Searching films with (110) faces for a target work function

Here the task is to find, among 16 films with (110) faces, a crystal with a work function of 5.11 eV, within 0.09 eV. The work function is calculated in VASP 6.6.1 with PBEsol, candidate by candidate.

From earlier calculations, the mean nearest-neighbour distances of the candidates are as follows.

```
candidate     crystal structure                     film  mean nearest-neighbour distance (Å)
WMoN(110)                I4_1md                    4.5 Å                                1.971
MgCuSb(110)        half-Heusler                    4.4 Å                                2.553
Ni4AuPt(110)                  –   8 Å, Au at the surface                                2.421
TiNi2W(110)              P4/mmm                    3.7 Å                                2.400
LaMgAg2(110)                  –  10 Å, La at the surface                                2.901
HfTiSi2(110)             Pmc2_1                    9.0 Å                                2.487
Ac(110)                       –  10 Å, Ac at the surface                                3.821
GeSnSb2(110)              I-42d                   11.5 Å                                2.823
Mg2AgPt(110)             P4/mmm                    6.6 Å                                2.683
Co2Ag(110)               I4/mmm                    7.5 Å                                2.392
Cs(110)                     fcc                    8.1 Å                                5.365
Sn(110)                       –  12 Å, Sn at the surface                                2.999
TiMoN(110)                 Imma                    4.5 Å                                1.952
In(110)                       –  13 Å, In at the surface                                3.181
CuPtO2(110)                Pmna                    6.6 Å                                1.917
ZnNi2Cu(110)            Heusler                    4.0 Å                                2.404
```

The choice of candidates rests on earlier results for films with (110) faces: in these, a larger mean nearest-neighbour distance usually comes with a smaller work function. For WMoN(110), the first candidate, the calculated work function is 4.27 eV. The value falls short of the target, so the search moves to a smaller mean nearest-neighbour distance, taking CuPtO2(110) (1.917 Å). Its result is 5.12 eV. The value matches 5.11 eV within the tolerance, so this is the crystal sought.